Finding the biaxial strain in the (001) plane that gives FeNi2Pt (Pmm2) a target mean nearest-neighbour distance

The goal is the biaxial strain in the (001) plane that brings the mean nearest-neighbour distance of FeNi2Pt (Pmm2) to 2.543 Å, within 0.003 Å. We calculate with PBE in VASP. The data set contains runs at -4.5, -3, -1.5 and 0 % only.

We start at −4.5 % and obtain 2.489 Å.

The current value is too low, and stretching a crystal usually moves its atoms apart. The search therefore continues with −1.5 %, where it finds 2.531 Å.

The last two runs, joined by a straight line, point to about −0.6 %. The closest available setting, 0 %, gives 2.541 Å.

The search stops at 0 %, where the value of 2.541 Å meets the target of 2.543 Å.